### Selection from crystals of space group R-3c by elastic constant C44

The elastic constant C44 is to be calculated, candidate by candidate, for 15 crystals of space group R-3c until one matches 27.9 GPa within 3.0 GPa. All runs use SevenNet-0 in SevenNet.

For each candidate, the formation energy is known from earlier calculations and is listed below.

```
candidate  formation energy (eV/atom)
AlInO3                          −2.21
Ca4HfO6                         −3.08
MgTiO3                          −2.88
AgAu2Sn3                        −0.14
LiNbO3                          −2.48
Ni3B                            −0.16
Rb3CuO2                         −1.01
LiBiO3                          −1.22
NbCuO3                          −1.84
Y2O3                            −3.54
LiTaO3                          −2.73
CuBiO3                          −0.81
NiAu2Sn3                        −0.17
Tl2O3                           −0.68
ScInO3                          −2.46
```

Prior data on crystals of space group R-3c link a higher formation energy with a lower elastic constant C44 in most cases. This relation directs the search.

Starting with Y2O3, we obtain an elastic constant C44 of 62.3 GPa. This is too high, so a crystal with a higher formation energy follows: AlInO3, with −2.21 eV/atom. It gives 71.2 GPa. Against expectation, the value for AlInO3 moved away from the target, showing that formation energy is not all that counts. Since the value lies above the target, we choose NiAu2Sn3, a crystal with a higher formation energy (−0.17 eV/atom). It returns 12.4 GPa. Drawing a straight line through the last two results suggests a formation energy near −0.71 eV/atom. The nearest remaining candidate is Tl2O3 (−0.68 eV/atom), giving 26.4 GPa. This is the crystal sought, and the search ends after four runs.